Finding the biaxial strain in the (001) plane at which AlGaIn3As3P2 (Cm) reaches a target volume per atom

At what biaxial strain in the (001) plane is the volume per atom of AlGaIn3As3P2 (Cm) equal to 25.46 Å³, within 0.04 Å³? We answer with PBEsol runs in VASP. Runs are possible only at 0, +1, +2 and +3 %.

Start at 0 %: the result is 24.75 Å³.
So far the result is too low, and stretching a crystal usually gives it more volume. This points to +2 %, which gives 25.24 Å³.
The last two runs, joined by a straight line, meet the target at about +2.9 %. At +3 %, the nearest setting, the result is 25.47 Å³.
So the setting sought is +3 %, where the value is 25.47 Å³. It took three runs to reach 25.46 Å³.